# Matching a wanted reflectance at 589 nm within crystals of three elements

Among 11 crystals of three elements, one with a reflectance at 589 nm of 13 %, within 2 %, is sought. Candidates are calculated one at a time with r2SCAN+rVV10 in VASP. The band gap of each candidate is known from earlier calculations:

| candidate | band gap (eV) |
|---|---|
| Ga2PN (Amm2) | 0.18 |
| PdGeTe3 (C2/m) | 0.25 |
| Lu2Ge2O5 (P-3m1) | 0.73 |
| Mn3TeO6 (R-3) | 0.60 |
| Cd3HgS4 (Pm-3m) | 0.00 |
| NaCdF3 (cubic perovskite) | 3.15 |
| CaAg2S2 (P-3m1) | 1.24 |
| ScFeO3 (P4mm) | 1.78 |
| Mn3MoO6 (R-3) | 0.27 |
| PdGeS3 (C2/m) | 1.32 |
| ZnGeSe (P3m1) | 0.00 |

Among crystals of three elements, those with a larger band gap have mostly had a lower reflectance at 589 nm in earlier results, and the choice of candidates follows this.

First candidate: Cd3HgS4, giving 28 %. This is too high, so a crystal with a larger band gap comes next: Mn3TeO6, with 0.60 eV. It gives 13 %. After two runs, Mn3TeO6 meets the target with 13 %.